**Adjusting share of Hf replaced by Nb to obtain a given product of resistivity and mean free path for HfC (rock salt)**

This section determines the share of Hf replaced by Nb at which HfC (rock salt) attains a product of resistivity and mean free path of 9.93 ×10⁻¹⁶ Ω m², within 0.90 ×10⁻¹⁶ Ω m², using PBEsol calculations carried out in VASP. Calculations are available at 0, 33.3, 66.7 and 100 % and at no other settings.

The first run, at 33.3 %, gives 12.34 ×10⁻¹⁶ Ω m². Because one result cannot indicate the direction, and this one lies above the target, a second point at 66.7 % is calculated. It comes out at 10.08 ×10⁻¹⁶ Ω m². This lies within the tolerance of the target, and the search ends after two runs.